## Screening films with (10-10) faces for a target electron affinity

We search 15 films with (10-10) faces for an electron affinity of 3.68 eV. The tolerance is 0.10 eV. Candidates are calculated one after the other with r2SCAN in VASP 6.6.1.

The table lists the band gap of each candidate, taken from earlier calculations.

| candidate | crystal structure | film | band gap (eV) |
|---|---|---|---|
| Mg3Zn2CdO6(10-10) | P31m | 5.0 Å | 2.5 |
| ScAl2GaO6(10-10) | P-3m1 | 10.9 Å | 3.0 |
| In6SbAs2P3(10-10) | P31m | 19.5 Å | 0.8 |
| ZnS(10-10) | P6_3mc | 10.9 Å | 1.5 |
| InN(10-10) | wurtzite | 12.3 Å | 0.3 |
| Cd3TeSe2(10-10) | P6_3mc | 3.8 Å | 1.9 |
| HgS(10-10) | wurtzite | 10.8 Å | 0.7 |
| Mg3Zn2CdTe6(10-10) | P31m | 6.7 Å | 2.8 |
| CsCdBr3(10-10) | P6_3/mmc | 19.8 Å | 3.7 |
| Mg3Se2S(10-10) | P-3m1 | 6.6 Å | 1.2 |
| Li2SnF6(10-10) | P-31m | 8.7 Å | 6.5 |
| Mg4PBr5(10-10) | P-62m | 6.8 Å | 3.1 |
| SiGe(10-10) | P6_3mc | 13.6 Å, H-capped | 0.8 |
| CdS(10-10) | wurtzite | 3.6 Å | 2.4 |
| AcN(10-10) | wurtzite | 14.7 Å | 0.2 |

This trend holds for films with (10-10) faces in earlier results: a larger band gap mostly means a smaller electron affinity. It guides the next choice.

The search begins with CdS(10-10), which gives 3.57 eV.

Below the target, the search moves to a smaller band gap and takes Cd3TeSe2(10-10) (1.9 eV). This gives 3.66 eV.

The tolerance is met. The search is complete after two runs.